Calculations with PBEsol in VASP 6.6.1 are used to find at which share of Sr replaced by Ca the volume per atom of Sr2InPd2 (C2/c) comes to 22.34 Å³, within 0.10 Å³. Runs could be performed at 0, 25, 50, 75 and 100 % and at no other settings.

At 0 %, the first run yields 24.91 Å³. With the first run placed at the extreme end of the range and its result too high, the search could only move in one direction. 50 % was therefore tried next, giving 23.66 Å³. Further along, at 75 %, the value becomes 23.02 Å³, the previous step having been too short. Going further in the same direction, a run at 100 % gives 22.36 Å³. The result falls within the tolerance, which concluded the search.